For TaW6Mo (R-3m), the shear strain between [0001] and [1-100] is changed until the mean nearest-neighbour distance is 2.731 Å, within 0.001 Å. All runs are done with EAM in LAMMPS. Only the values 0, +2.25, +4.5 and +6.75 % can be sampled in the calculations.

The starting point is 0 %. It gives 2.741 Å.

Run one used the outermost setting, and the value came out too high. The remaining settings are all on one side. The search moved to +4.5 %. This run gave 2.731 Å.

This is within the tolerance of the target. The search ends here.